## Tuning the volume per atom of CdZnS2 (P-4m2) by biaxial strain in the (001) plane

At which biaxial strain in the (001) plane does the volume per atom of CdZnS2 (P-4m2) reach 23.369 Å³, within 0.020 Å³? Calculations with MACE-MPA-0 in MACE answer the question. Calculations are available only at 0, +0.75, +1.5 and +2.25 %.

The calculation at +0.75 %, the first in the series, gives 23.169 Å³. The value found up to this point is too low. Stretching a crystal usually gives it more volume, so the search moves to +1.5 %, where the result is 23.297 Å³. On a straight line through the last two runs, the target falls at roughly +1.92 %. The next run is therefore at +2.25 %, which gives 23.418 Å³. Neither +1.5 % nor +2.25 % gives a result within the tolerance, even though they are neighbours and the target of 23.369 Å³ lies between their results. The closer one is +2.25 %, at 23.418 Å³. A straight-line estimate puts the target at about +1.95 %.

The runs are listed here in the order in which they were made.

```json
[
  {"strain (%)": 0.75, "volume per atom (Å³)": 23.169},
  {"strain (%)": 1.5, "volume per atom (Å³)": 23.297},
  {"strain (%)": 2.25, "volume per atom (Å³)": 23.418}
]
```